**Finding the strain along [100] under uniaxial stress at which TaNbCN (Cm) reaches a target uniaxial stress**

The uniaxial stress of TaNbCN (Cm) is to be brought to −9.95 GPa, within 0.90 GPa. The required strain along [100] under uniaxial stress is found by runs with PET-MAD-S 1.6, done in UPET. No settings other than -2.4, -1.2, +1.2 and +2.4 % can be used for the runs.

A first run at +2.4 % gives 8.72 GPa. The present value is too high. The side to search is set by a known relation: more stretching needs more tensile stress. Accordingly +1.2 % is used. It yields 4.32 GPa. The target is placed at about −2.7 % by a straight line through the last two runs. The run at −2.4 %, the nearest setting, gives −9.49 GPa. With this, the tolerance is met after three runs. No further runs are made.

A summary of every run is given in the following table, in the order of calculation.

| strain (%) | uniaxial stress (GPa) |
|---|---|
| 2.4 | 8.72 |
| 1.2 | 4.32 |
| −2.4 | −9.49 |